**Selecting one of the crystals that contain phosphorus by its band gap**

Goal: a band gap of 0.91 eV, within 0.06 eV. Candidates: 13 crystals that contain phosphorus. Method: r2SCAN+D4 in VASP 6.6.1, one candidate per run. These calculations start from structures relaxed with PBE.

Known in advance: the mean atomic mass of each candidate. Here it is:

```
candidate           mean atomic mass (u)
AlB2P3 (Cmc2_1)                       24
Al3GaSbAs2P (Amm2)                    57
GaInP2 (R3m)                          62
InP (zinc blende)                     73
In4AsP3 (P-43m)                       78
In2AsP (P-4m2)                        84
AlGaPN (P3m1)                         35
GaInP2 (Cm)                           62
CaGa2P2 (P6_3/mmc)                    48
GaIn3As2P2 (P-4m2)                    78
Al2AsP (R3m)                          40
AlIn7As6P2 (Pm)                       84
Al3GaP4 (P-43m)                       34
```

Among crystals that contain phosphorus, earlier results link mean atomic mass and band gap: those with a higher mean atomic mass mostly have a smaller band gap. This helps us pick.

1. The search begins with Al2AsP, which gives 1.75 eV.
2. Since the result is too high, we choose a crystal with a higher mean atomic mass. This is InP, at 73 u. Its result is 0.88 eV.

The result is within the tolerance of the target. We have found the crystal.